Which of 11 crystals of space group P-3m1 that contain oxygen has a longitudinal speed of sound of 6.87 km/s, within 0.10 km/s? We calculate the longitudinal speed of sound one candidate at a time with PBEsol in the unnamed plane-wave code. Previously calculated volumes per atom of the candidates are given below.

| candidate | volume per atom (Å³) |
|---|---|
| GaInCu2O4 | 12.254 |
| Ba3TiSn2O9 | 13.488 |
| Ba3Zr2PbO9 | 14.907 |
| Ce2GdO3 | 14.604 |
| ScInCu2O4 | 13.069 |
| Sr3Ti2RuO9 | 11.805 |
| K3NaS2O8 | 14.533 |
| Sr3Zr2RuO9 | 13.274 |
| Ba2SrTi3O9 | 12.274 |
| Ti3SnPb2O9 | 11.981 |
| BaSrO2 | 18.167 |

The choice is guided by earlier results for crystals of space group P-3m1 that contain oxygen: those with a larger volume per atom mostly have a lower longitudinal speed of sound. For Ce2GdO3, the first candidate, the longitudinal speed of sound is 5.54 km/s. Since the value lies below the target, we turn to GaInCu2O4, whose volume per atom is smaller at 12.254 Å³. It gives 5.68 km/s. The value is too low. Sr3Ti2RuO9, with a smaller volume per atom (11.805 Å³), gives 7.66 km/s. A linear estimate places the target near a volume per atom of 11.984 Å³. The closest remaining candidate, Ti3SnPb2O9 at 11.981 Å³, yields 6.48 km/s. No untried candidate has a volume per atom between 11.805 Å³ and 11.981 Å³, the interval implied by the results so far and by the rule guiding the search. The search therefore ends without a match. The closest result is 6.48 km/s, for Ti3SnPb2O9.